A crystal with an elastic constant C12 of 81.32 GPa, within 2.00 GPa, was searched for among 12 crystals that contain rubidium. To this end, the elastic constant C12 was computed with MACE 0.3.16, using MACE-MPA-0+D3(BJ), for one candidate at a time. Earlier calculations provide the volume per atom for every candidate. These values are given below.

| candidate | structure | volume per atom (Å³) |
|---|---|---|
| Cs2RbI3 | I4/mmm | 53.33 |
| RbPbI3 | cubic perovskite | 49.99 |
| RbF | rock salt | 22.42 |
| RbLiTa2O6 | Fm-3m | 12.78 |
| CsRbPb2Cl6 | P4/mmm | 36.41 |
| RbKSn2O3 | R-3m | 23.08 |
| CsRbPb2Br6 | P4/mmm | 41.65 |
| RbNiCl3 | P6_3/mmc | 24.92 |
| RbInH4 | I-4m2 | 18.14 |
| RbNaSeO4 | P-3m1 | 16.32 |
| RbZnCl3 | P6_3/mmc | 25.57 |
| RbLiNb2O6 | R3 | 16.08 |

Earlier results for crystals that contain rubidium show that those with a larger volume per atom mostly have a lower elastic constant C12. This trend was used to guide the choice of candidates.

The search was started with RbZnCl3, giving 14.94 GPa. This result is too low, so a crystal with a smaller volume per atom was chosen next: RbLiTa2O6, whose volume per atom is 12.78 Å³. It gave 81.49 GPa. With this value, the crystal sought was found, and no further candidates were examined.